The question here is at which biaxial strain in the (001) plane the density of W7Mo (C2/m) comes within 0.05 g/cm³ of 18.23 g/cm³. I answered it with PBEsol calculations in the unnamed plane-wave code. The answer has to come from runs at -2.4, -1.2, 0, +1.2 and +2.4 %, as I cannot run at any other setting.

A first calculation at 0 % gives 18.35 g/cm³.

The current value is too high. From physics, stretching a crystal usually lowers its density. The next setting is therefore +1.2 %, and there the value is 18.09 g/cm³. The target of 18.23 g/cm³ lies between the results for 0 % and +1.2 %, two neighbouring settings, but neither result is within the tolerance. The closer of the two is 0 %, with 18.35 g/cm³. A straight line between the two results reaches 18.23 g/cm³ at about +0.6 %.